## A target formation energy among crystals of space group P4/mmm

Out of 10 crystals of space group P4/mmm, one with a formation energy of −0.927 eV/atom is sought, within 0.100 eV/atom. Each candidate is calculated in turn with MACE-MPA-0 in MACE. Previous calculations provide the mean nearest-neighbour distance for all candidates:

| candidate | mean nearest-neighbour distance (Å) |
|---|---|
| MgZr2As3Cl | 2.673 |
| TiAl2Ag | 2.788 |
| LaYIn2O6 | 2.245 |
| BaTaNO2 | 2.245 |
| BaZr3O6 | 2.259 |
| FeCoPt2 | 2.678 |
| BaTa2PbO6 | 2.219 |
| NaYBiI | 3.168 |
| Li2BrCl | 2.673 |
| Co2AuSn | 2.703 |

The search relies on a trend seen in earlier results for crystals of space group P4/mmm. Those with a larger mean nearest-neighbour distance mostly have a higher formation energy.

First comes FeCoPt2, with a formation energy of −0.156 eV/atom. Too high. The search moves to a smaller mean nearest-neighbour distance and takes BaZr3O6 (2.259 Å). Its result is −2.850 eV/atom. The result is below the target. A crystal with a larger mean nearest-neighbour distance is next, MgZr2As3Cl at 2.673 Å, and it gives −0.927 eV/atom. The result meets the target value −0.927 eV/atom. This crystal is the one sought, found after three runs.